# Adjusting the pressure to set the volume per atom of Ta2VSbO10 (Pm)

The search concerned Ta2VSbO10 (Pm): at which pressure would its volume per atom be 10.97 Å³, within 0.05 Å³? It was carried out with LDA in VASP. Calculations could be performed at 0, 5, 10 and 20 GPa, and at these settings alone.

Starting at 20 GPa, the calculation gave 10.54 Å³.
The value obtained so far was too low. Since pressure lowers the volume per atom, the next run used 5 GPa, which gave 11.21 Å³.
By a linear estimate through the last two points, the target lay at about 10.4 GPa. At 10 GPa, the nearest setting that could be used, the result was 10.97 Å³.
Since the value was within the tolerance, the search concluded, having required three runs in all.